Which of these 13 crystals with the wurtzite structure has a lattice parameter c of 7.64 Å, within 0.08 Å? I calculated the lattice parameter c one candidate at a time with MACE-MPA-0 in MACE. Each candidate's mean atomic mass is already available. The list:

```
candidate  mean atomic mass (u)
CdTe                        120
CdSe                         96
GaSb                         96
SnC                          65
BeS                          21
InSb                        118
BAs                          43
GaP                          50
CuSe                         71
CdS                          72
CuBr                         72
CdO                          64
BeSe                         44
```

Past results on crystals with the wurtzite structure point one way. A higher mean atomic mass usually comes with a larger lattice parameter c, and that helps decide what to try.

The first run is for BeS: 5.69 Å.

That's too low, so next is a crystal with a higher mean atomic mass: GaSb, at 96 u. It gives 7.13 Å.

Too low. Going to a higher mean atomic mass, I picked InSb (118 u), which gives 7.61 Å.

This crystal fits the target of 7.64 Å. The search ends here.